### Searching crystals of two elements for a wanted density

I want to find which of 10 crystals of two elements has a density of 7.877 g/cm³, within 0.300 g/cm³. I calculate the density for one candidate at a time with LDA in the unnamed code.

Candidates with their mean atomic mass, known in advance:

| candidate | structure | mean atomic mass (u) |
|---|---|---|
| Sn2Te | Cmcm | 121.7 |
| FeAs | zinc blende | 65.4 |
| Cu5Sn | R32 | 72.7 |
| HgPd3 | P6_3/mmc | 130.0 |
| TaTe2 | Pa-3 | 145.4 |
| NbN | P-62m | 53.5 |
| RuSi2 | fluorite | 52.4 |
| HfC | P3m1 | 95.3 |
| CsNa4 | Immm | 45.0 |
| Ta8Cr | I4/mmm | 166.6 |

Among crystals of two elements, a higher mean atomic mass has mostly gone with a higher density in earlier results, so I let that guide the choice. The first candidate is Cu5Sn, and its density comes out as 9.673 g/cm³. That is too high, so next is a crystal with a lower mean atomic mass: NbN, at 53.5 u. It gives 8.027 g/cm³. Good enough: this crystal meets the target, and it took two runs.